The question here is at which biaxial strain in the (10-10) plane the in-plane stress of Cd (hcp) reaches −1.75 GPa, within 0.20 GPa. Calculations with r2SCAN in the unnamed plane-wave code are used to answer it. Runs are possible at -1.5, -0.75, +0.75 and +1.5 % and at no other setting.

The first run, at +1.5 %, gives 1.42 GPa. So far the result is too high. It is known that more stretching needs more tensile stress, and this points to −0.75 % as the next setting. That run gives −0.78 GPa. The straight line through the last two points crosses the target at about −1.74 %. Running at −1.5 %, the closest available setting, gives −1.67 GPa. With this result inside the tolerance, the search for −1.75 GPa is complete after three runs.